Suppose we need the band gap of Si4SnC5 (P3m1) to be 1.81 eV, to within 0.01 eV. At which strain along [11-20] under uniaxial stress does that happen? Calculations with GFN1-xTB in tblite can tell us. In this tutorial, the only settings we can run are 0, +1.5, +3 and +4.5 %.

As a first run, we take +3 %. This gives 1.77 eV. This value is below the target, and one point alone does not show the direction to move. A second run at +4.5 % gives 1.73 eV. Next, we draw a straight line through the last two points. It meets the target near +1.5 %, so we run at +1.5 %, the closest setting, and get 1.79 eV. Using a straight line through the two latest results, the estimate is about +0.5 %. The closest setting we can use is 0 %, and it yields 1.81 eV. Since this lies within the tolerance, no further runs are needed.

For reference, here are all the runs from this walkthrough, listed in the order they were carried out.

```json
[
  {"strain (%)": 3, "band gap (eV)": 1.77},
  {"strain (%)": 4.5, "band gap (eV)": 1.73},
  {"strain (%)": 1.5, "band gap (eV)": 1.79},
  {"strain (%)": 0, "band gap (eV)": 1.81}
]
```